**Finding the strain along [001] under uniaxial stress at which PdIr2 (I4/mmm) reaches the wanted Fermi velocity**

Goal: the strain along [001] under uniaxial stress at which the Fermi velocity of PdIr2 (I4/mmm) reaches 4.10 ×10⁵ m/s, within 0.01 ×10⁵ m/s. Calculations with PBE in VASP 6.6.1 answer this. The available settings are limited to -3, -2, -1 and 0 %.

We start at -2 % and obtain 4.01 ×10⁵ m/s. This is too low, and one run does not show which way to go, so a second run follows at -3 %. It gives 4.11 ×10⁵ m/s. This is close enough to the target, and the search ends after two runs. Between the runs, linear interpolation places exactly 4.10 ×10⁵ m/s at about -2.90 %.